# Share of Br replaced by Cl needed for a given lattice parameter a of InBr (Cmcm)

This search looks for the share of Br replaced by Cl at which InBr (Cmcm) has a lattice parameter a of 4.6266 Å, within 0.0040 Å. Each run uses PBE in the unnamed plane-wave code. Runs are available only at 0, 25, 50, 75 and 100 %.

The first run, at 50 %, gives 4.5570 Å. This lies below the target. A single run cannot show the trend, so the next run is at 100 %. The result is 4.4426 Å. A straight line through the last two results meets the target near 20 %. The run at 25 % gives 4.6166 Å. The last change helped, but not enough. The next setting is 0 %. There the value is 4.6272 Å. The target of 4.6266 Å is reached within the tolerance. The search ends here after four runs.